**MgZnO2 (P3m1): band gap against pressure**

The task is to determine the pressure that brings the band gap of MgZnO2 (P3m1) to 1.86 eV, allowing a deviation of 0.01 eV. Each run is a PBE calculation in SIESTA 5.4.2. Consider only 0, 2.5, 5 and 10 GPa, since runs at any other setting are not possible here.

A first calculation at 5 GPa gives 1.93 eV. Since the value is too high and one run does not fix the direction, a second point is taken at 0 GPa. It gives 1.83 eV.

From the last two runs, a linear estimate gives 1.5 GPa. The run at the nearest setting, 2.5 GPa, yields 1.88 eV. The target 1.86 eV is bracketed by the adjacent settings 0 GPa and 2.5 GPa, but no setting gives a result within the tolerance. Of the two, 2.5 GPa is closer, at 1.88 eV. A linear estimate places the target at about 1.5 GPa.

The complete sequence of runs is summarized below.

```
pressure (GPa)  band gap (eV)
5                        1.93
0                        1.83
2.5                      1.88
```